# Crystals of space group I4/mmm that contain nitrogen with a given density of states near the Fermi level

Among 9 crystals of space group I4/mmm that contain nitrogen, one with a density of states near the Fermi level of 0.289 states/eV per atom within 0.010 states/eV per atom is sought. PBE calculations in CP2K 2026.2 treat one candidate at a time.

The following values of mean nearest-neighbour distance come from earlier calculations on the candidates.

| candidate | mean nearest-neighbour distance (Å) |
|---|---|
| W4N3 | 2.1223 |
| Ti2MoN3 | 2.1206 |
| Ti5C2N3 | 2.1298 |
| Zr5C2N3 | 2.2890 |
| Hf5C2N3 | 2.2424 |
| HfTi2N3 | 2.1126 |
| Hf4NbN5 | 2.2257 |
| ZrTi2N3 | 2.1043 |
| Nb4N3 | 2.1791 |

The candidates are crystals of space group I4/mmm that contain nitrogen. Earlier results for crystals of space group I4/mmm that contain nitrogen indicate that a larger mean nearest-neighbour distance mostly comes with a lower density of states near the Fermi level, and this guides which candidate is tried.

1. First candidate: Hf5C2N3, giving 0.231 states/eV per atom.
2. This is too low, so a crystal with a smaller mean nearest-neighbour distance is next: Hf4NbN5, with 2.2257 Å. It gives 0.294 states/eV per atom.

Hf4NbN5 comes out at 0.294 states/eV per atom, within tolerance, and the search ends after two runs.